The target is a Debye temperature of 567.69 K, with a tolerance of 20.00 K, among 13 crystals of space group R3m. Each candidate is calculated separately with PET-MAD-S 1.6 in UPET 0.3.1. Earlier calculations already provide the volume per atom of all candidates:

```
candidate    volume per atom (Å³)
AlB4N5                       6.76
Ga4CdSb4Se                  28.92
Si9Sn                       21.45
MgSnN2                      14.11
In5As2P3                    26.77
Cs2SnBr3Cl3                 34.44
ZrHf2Ti2N5                  10.91
Si12GeSn                    21.25
CoCuSeO                     13.94
VAlGe2                      18.78
MgPb3Te2Se2                 30.03
TaNb3WC5                    11.09
TaNb3VN5                    10.38
```

Among crystals of space group R3m, a larger volume per atom has mostly gone with a lower Debye temperature in earlier results, so the next candidate is chosen accordingly.

For MgSnN2, the first candidate, the result is 490.31 K.

The last result lies below the target. Going to a smaller volume per atom, the choice is TaNb3WC5 with 11.09 Å³, giving 529.91 K.

The straight line through the two most recent results crosses the target at a volume per atom of about 8.21 Å³. AlB4N5, at 6.76 Å³, is the closest candidate left and gives 1451.95 K.

Drawing a straight line through the last two results gives a volume per atom of roughly 10.91 Å³. The closest remaining match is ZrHf2Ti2N5 at 10.91 Å³, with a result of 575.74 K.

That is within the tolerance, so this crystal is the one being looked for.